Searching crystals that contain aluminium for a chosen band gap

Candidate by candidate, RPBE calculations in Elk 10.4.9 test 10 crystals that contain aluminium for a band gap within 0.1 eV of 3.7 eV. The structures come from an earlier relaxation with PBEsol. The following table gives the known mean atomic mass of each candidate.

\begin{tabular}{lrr}
\hline
candidate & structure & mean atomic mass (u) \\
\hline
CsAlO2 & Fd-3m & 48.0 \\
Al2GaAsP2 & I-4m2 & 43.4 \\
AlTc2 & I4/mmm & 73.7 \\
AlCu2Ag & Heusler & 65.5 \\
AlAg & Cmmm & 67.4 \\
AlGa2As3 & P3m1 & 65.2 \\
AlCu2Au & Heusler & 87.8 \\
AlGa2N3 & P3m1 & 34.7 \\
KAlO2 & Fd-3m & 24.5 \\
RbAlO2 & Fd-3m & 36.1 \\
\hline
\end{tabular}

For crystals that contain aluminium, earlier results link the two properties in opposite directions: where the mean atomic mass is higher, the band gap is mostly smaller. That pattern steers the search.

1. The first candidate is AlTc2, and its band gap comes out at 0.0 eV.
2. To raise the value, we try RbAlO2, with a mean atomic mass of 36.1 u, which is lower. It returns 3.7 eV.

This is the crystal the search is after, found after two runs.